## A search over share of I replaced by Br for the wanted mean nearest-neighbour distance of RbAuI3 (C2/m)

Here is the question. At which share of I replaced by Br does the mean nearest-neighbour distance of RbAuI3 (C2/m) reach 2.66 Å, within 0.01 Å? We answer it with PBEsol calculations in the unnamed plane-wave code. The catch is that runs exist for 0, 33.3, 66.7, 83.3 and 100 % and for nothing in between.

Start with 0 %. The value comes out at 2.85 Å. With the extreme setting yielding an excessive value in the first run, the remaining candidates all lie on a single side. The subsequent calculation at 66.7 % returns 2.71 Å. From a straight line through the last two runs, the target sits at roughly 91 %. Running at 83.3 %, the closest option, gives 2.69 Å. The trend is right. We just need more of it, so we run at 100 %. That gives 2.66 Å. This meets the target 2.66 Å within the tolerance. No more runs are needed.